### Finding the strain along [010] under uniaxial stress for a target transverse strain in MnFeCo5Pt (Pmmm)

The goal is a transverse strain of 0.61 % for MnFeCo5Pt (Pmmm), within 0.06 %. The setting varied is the strain along [010] under uniaxial stress. Calculations use PBE in VASP 6.6.1. The available settings are limited to -2, -1, +1 and +2 %.

The first run is at -1 %. It gives 0.32 %.

The value so far is too low. Since a crystal that is stretched in one direction usually shrinks across it, the next setting is taken from the side this points to. That setting is -2 %. It gives 0.64 %.

The result is close enough to the target. The search finishes after two runs.